The biaxial strain in the (0001) plane is varied until the density of ZrTaNbVC4 (R3m) lies within 0.020 g/cm³ of 8.773 g/cm³. The density is obtained with PBEsol in the unnamed code. Only the settings 0, +1, +2 and +3 % are available for calculation.

The search starts at 0 %, which gives 8.900 g/cm³. The search has so far given a value that is too high. We used the fact that stretching a crystal usually lowers its density to choose the next setting. That setting is +2 %. The result is 8.676 g/cm³. From a straight line through the last two results, the target lies at about +1.1 %. The next run is at +1 % and gives 8.786 g/cm³. The target is met within the tolerance. The search ends with this run.